Target: a mean nearest-neighbour distance of 2.4095 Å for Al2AsP (P3m1), within 0.0020 Å. Variable: biaxial strain in the (10-10) plane. Method: GFN1-xTB in tblite. The settings at which a run can be performed are -1.5, 0, +1.5 and +3 %, and no intermediate values are available.

At 0 %, the first calculation yields 2.3876 Å. The current value is too low. Since stretching a crystal usually moves its atoms apart, the next run moves to +3 %, which gives 2.4091 Å. The result matches 2.4095 Å within the tolerance. The search ends here.